At which strain along [001] under uniaxial stress does the density of Cu9Ag3Sn4 (Pm) reach 8.95 g/cm³, within 0.01 g/cm³? We answer this with calculations using SevenNet-l3i5 in SevenNet. The available settings are 0, +1.5, +3 and +4.5 %. Values between them cannot be run.

At +3 %, the first run gives 8.98 g/cm³.

At this point the result is too high. It is known that stretching a crystal usually lowers its density. Applying this, the next setting is +4.5 %, and the run gives 8.95 g/cm³. No further runs are needed, because this value is within the tolerance. In total, the search took two runs.